To identify a crystal with a minimum direct gap of 1.321 eV (tolerance 0.100 eV) among 10 crystals that contain aluminium, HSE06@PBE calculations were run in GPAW 26.7.0 for one candidate at a time. The geometries used here were taken from earlier relaxations with PBE. The search was guided by the known mean atomic mass of each candidate, given in the table below.

| candidate | structure | mean atomic mass (u) |
|---|---|---|
| LaLuAl2O6 | R32 | 46.38 |
| Zn2Al3InO8 | Cm | 32.47 |
| Al2GaAs3 | I-4m2 | 58.08 |
| AlB2N3 | Imm2 | 15.10 |
| BaZrAl2S6 | I-42m | 47.49 |
| Al2SbAs2P | Cm | 59.42 |
| La5AlO9 | P3m1 | 57.70 |
| Al2CS | R3m | 24.51 |
| LuAlHgC2 | P-4m2 | 85.31 |
| Ca3Al2N4 | C2/c | 25.58 |

Earlier results for crystals that contain aluminium showed that those with a higher mean atomic mass mostly had a smaller minimum direct gap. This guided the choice of candidates. The search began with Zn2Al3InO8, which gave 3.949 eV. The value was above the target. A crystal with a higher mean atomic mass, Al2GaAs3 at 58.08 u, was calculated next and yielded 1.806 eV. A linear estimate from the two most recent results put the target near a mean atomic mass of 63.88 u. The closest remaining candidate was Al2SbAs2P, with 59.42 u, which yielded 1.504 eV. Since the value exceeded the target, the next candidate had a higher mean atomic mass. This was LuAlHgC2 (85.31 u), which gave 1.311 eV. This matched the target of 1.321 eV within the tolerance, so this crystal was the one being looked for.